**Which of the crystals that contain antimony has the wanted Young's modulus**

Which of these 11 crystals that contain antimony has a Young's modulus of 82.9 GPa, within 1.0 GPa? I answered this with PET-OMAD-S calculations in UPET 0.3.1, one candidate after another. The mean nearest-neighbour distance of each candidate is known from earlier calculations:

```
candidate      structure  mean nearest-neighbour distance (Å)
Al4GaIn2Sb7         Imm2                               2.6805
ScAlSb2              R3m                               2.7014
Al3SbAs2           I-4m2                               2.5061
Al3GaSb4           I-42m                               2.6548
Mg2Sb             I4/mmm                               2.9276
Al3GaSb2As2         Cmm2                               2.5265
Sr3Zn6Sb3As2P       P31m                               2.6599
Al6Sb2As3P            Cm                               2.4657
GaAg6Sb             Pmm2                               2.8571
ZrHfRu2Sb2           R3m                               2.7007
Al2In6Sb7As           Cm                               2.6810
```

The choice is guided by earlier results for crystals that contain antimony, where a larger mean nearest-neighbour distance has mostly come with a lower Young's modulus.

I start with Al3GaSb2As2, which gives 81.5 GPa. The value falls short, so the next candidate is Al3SbAs2, with the smaller mean nearest-neighbour distance of 2.5061 Å. I get 82.3 GPa. This crystal meets the target within the tolerance, and I stopped after two runs.